The mean nearest-neighbour distance of Mo3P (I-42m) depends on the biaxial strain in the (001) plane. Target: 2.4328 Å, tolerance 0.0030 Å. Each run is a PBEsol calculation in VASP. We can run at -3.6, -2.4, -1.2 and 0 % and at no other setting.

At 0 %, the first calculation gives 2.4536 Å.

Current result: too high. From physics, stretching a crystal usually moves its atoms apart. So the search moves to -1.2 %. Result: 2.4348 Å. This is within the tolerance. The search ends after two runs.